I wanted to find the biaxial strain in the (0001) plane at which the minimum direct gap of Ga2O3 (R-3c) reaches 2.679 eV, within 0.010 eV, using PBE calculations in VASP 6.6.1. Only the settings -1, -0.5, 0, +0.5 and +1 % are open to me for calculations.

I began with a run at +1 %, which gave 2.410 eV.
Because the first result was too low at the extreme setting, only one side of the range is left to search. I took 0 % next and obtained 2.575 eV.
From a straight line through the last two runs I expected the target near -0.63 %. The run at -0.5 %, the nearest setting, gave 2.640 eV.
The linear estimate from the two latest runs is -0.80 %. Taking the nearest setting, -1 %, I obtained 2.702 eV.
This search stops without a setting that meets the tolerance. The target of 2.679 eV falls between the results of the adjacent settings -1 % and -0.5 %, and neither is close enough. The best available is -1 %, which gave 2.702 eV. A linear estimate between them places the target at about -0.81 %.

I summarize the runs in the table that follows, keeping the order in which they were run.

```json
[
  {"strain (%)": 1, "minimum direct gap (eV)": 2.410},
  {"strain (%)": 0, "minimum direct gap (eV)": 2.575},
  {"strain (%)": -0.5, "minimum direct gap (eV)": 2.640},
  {"strain (%)": -1, "minimum direct gap (eV)": 2.702}
]
```